Adjusting the biaxial strain in the (010) plane to set the volume per atom of In2TeSe (Fmmm)

Calculations with MACE-MPA-0 in MACE were made to find at which biaxial strain in the (010) plane the volume per atom of In2TeSe (Fmmm) would come to 31.2 Å³, with a tolerance of 0.1 Å³. No settings other than -2.25, -1.5, -0.75 and 0 % could be used for the runs.

Starting at 0 %, the calculation gave 32.0 Å³. The value obtained so far was too high. Since stretching a crystal usually gives it more volume, the next run used −1.5 %, which gave 31.5 Å³. A straight line through the two most recent runs met the target at roughly −2.40 %. Since −2.25 % was the nearest available setting, it was taken next. It gave 31.2 Å³. It fell within the tolerance, so the search stopped at this point.